Which biaxial strain in the (100) plane gives NaHO (Cmcm) the wanted minimum direct gap

Runs with HSE06@PBE in GPAW 26.7.0 determine at which biaxial strain in the (100) plane the minimum direct gap of NaHO (Cmcm) equals 4.663 eV, within 0.004 eV. A relaxation with PBE precedes these calculations and supplies the crystal structures. For this question, the workflow performs runs at -3.6, -2.4, -1.2 and 0 % and at no intermediate setting.

The search begins at -1.2 %, with a result of 4.608 eV. This is too low, and one run does not show which way to move, so the second run goes to -3.6 %. It gives 4.660 eV. The target of 4.663 eV is met within the tolerance, so no further run is needed.